**Finding the share of Te replaced by Se at which K2Te (antifluorite) reaches a target entropy at 298 K**

This search varies the share of Te replaced by Se for K2Te (antifluorite) until its entropy at 298 K comes within 0.2 J/(K·mol of atoms) of 45.3 J/(K·mol of atoms). Each run uses PBEsol in VASP. Runs are possible only at 0, 25, 50, 75 and 100 %.

The first try uses 100 % and yields 44.3 J/(K·mol of atoms).

The first run uses the setting at one end of the range and gives a value that is too low. Only settings on one side remain, so 75 % comes next. It gives 45.4 J/(K·mol of atoms).

This meets the target of 45.3 J/(K·mol of atoms) within the tolerance, and the search stops.